Question: which thickness of a film with (101) faces brings the density of states near the Fermi level of Ti5AlSb2 (I4/mcm) to 0.575 states/eV per atom, within 0.002 states/eV per atom? We use HSE06 calculations in the unnamed plane-wave code to find out. We did not relax the structures with the same method. The relaxation was done before, with r2SCAN. Only the settings 4.6, 6.9, 9.2 and 11.5 Å can be used for the runs.

We start at 6.9 Å. The result is 0.580 states/eV per atom. This is too high. One run does not show which way to go. So we make a second run at 11.5 Å. It gives 0.529 states/eV per atom. The results at 6.9 Å and 11.5 Å bracket the target. Next we run at 9.2 Å, between the two. It gives 0.575 states/eV per atom. The result is within the tolerance. The search is done.